Using PBE+D3(BJ) in Quantum ESPRESSO, we calculate the minimum direct gap of 14 crystals that contain selenium in sequence until one reaches 1.51 eV within 0.10 eV.

Below, each candidate is given with its mean nearest-neighbour distance from prior calculations.

| candidate | structure | mean nearest-neighbour distance (Å) |
|---|---|---|
| Mg2SeS | P-4m2 | 2.475 |
| CdSe | P3_221 | 2.635 |
| GaIn3Se2S2 | P3m1 | 2.554 |
| Sn2Se3S | P3m1 | 2.689 |
| ZnCd3Se4 | I-42m | 2.623 |
| SiSe2 | Ibam | 2.296 |
| HgPbTeSe | P6_3mc | 2.810 |
| Bi2TeSeS | R3m | 2.946 |
| SeO2 | Pmc2_1 | 1.705 |
| Zn5Se3S2 | I-4m2 | 2.382 |
| In8Se7S | P3m1 | 2.648 |
| In2SeS | P3m1 | 2.601 |
| Bi2Sb2Se3S3 | R3m | 2.788 |
| Sn2Se3S | P-3m1 | 2.689 |

For crystals that contain selenium, a smaller minimum direct gap has mostly been found together with a larger mean nearest-neighbour distance, and the selection relies on this.

The search begins with Bi2TeSeS. Its calculated minimum direct gap is 0.21 eV.

This is too low, so a crystal with a smaller mean nearest-neighbour distance follows: In2SeS, with 2.601 Å. It gives 0.48 eV.

The result falls short of the target. We turn to SiSe2, whose mean nearest-neighbour distance is smaller at 2.296 Å, and obtain 1.76 eV.

A linear estimate from the last two results places the target near a mean nearest-neighbour distance of 2.356 Å. The closest remaining candidate, Zn5Se3S2 at 2.382 Å, yields 1.56 eV.

This crystal meets the target of 1.51 eV within the tolerance, so the search stops here.